Finding the thickness of a film with (100) faces that gives SrCl2 (Pnnm) a chosen minimum direct gap

In this search, the setting that changes is the thickness of a film with (100) faces, and the goal is a minimum direct gap of 5.729 eV for SrCl2 (Pnnm), within 0.006 eV. All runs use r2SCAN in the unnamed plane-wave code. The calculations can only be carried out at a fixed set of settings, namely 6.6, 9.9, 13.2 and 16.5 Å.

The first run, at 13.2 Å, gives 5.748 eV.

That is too high, and a single run does not show which way to move, so a second run is made at 9.9 Å. It gives 5.758 eV.

The result went in the wrong direction, so the search switches to the other side, at 16.5 Å, which gives 5.731 eV.

This is close enough to the target of 5.729 eV, so the search stops after three runs.